The question is which strain along [010] under uniaxial stress gives TiW3 (C2/m) a density of 15.40 g/cm³, within a tolerance of 0.01 g/cm³. Each step is a calculation with PET-OMat-S, carried out in UPET. Because runs can only be performed at -2, -1, 0, +1 and +2 %, the question comes down to choosing among these settings.

Starting at 0 %, the calculation returns 15.45 g/cm³. So far the result is too high. Physics offers a guide here: stretching a crystal usually lowers its density. Following that hint, the next run uses +2 % and yields 15.35 g/cm³. Fitting a straight line to the last two points puts the target near +1.0 %. At +1 %, the nearest setting available, the result is 15.40 g/cm³. That falls inside the tolerance, which brings the search to a close.